Among 13 crystals of two elements, we looked for a maximum zone-centre phonon frequency without LO shift of 260 cm⁻¹, within 20 cm⁻¹. The maximum zone-centre phonon frequency without LO shift was computed with PET-MAD-S 1.6 in UPET for one candidate at a time.

The candidates and their mean nearest-neighbour distance, taken from earlier calculations, are given below.

```
candidate    structure  mean nearest-neighbour distance (Å)
Ge3C              P3m1                               2.1244
RbN3            I4/mcm                               1.7328
Ge5Pb             P2_1                               2.5348
ZnAl              R-3m                               2.7311
YAl2       cubic Laves                               2.9411
MoPb2           P6_222                               2.9733
SnO2            rutile                               2.0591
Ge5Pb            I-4m2                               2.5326
BaSi2        CdI2 type                               2.7264
NbMo3             Cmmm                               2.7272
RuN        zinc blende                               1.9617
Sn3N4            I-43d                               2.0552
LaTe         rock salt                               3.2252
```

Among crystals of two elements, a larger mean nearest-neighbour distance mostly goes with a lower maximum zone-centre phonon frequency without LO shift, according to earlier results. This trend guided the search. We began with Ge3C, which gives 620 cm⁻¹. The result exceeds the target. Ge5Pb (I-4m2), with its larger mean nearest-neighbour distance of 2.5326 Å, gives 264 cm⁻¹. Its value matches 260 cm⁻¹ within the tolerance, so this crystal is the one we looked for.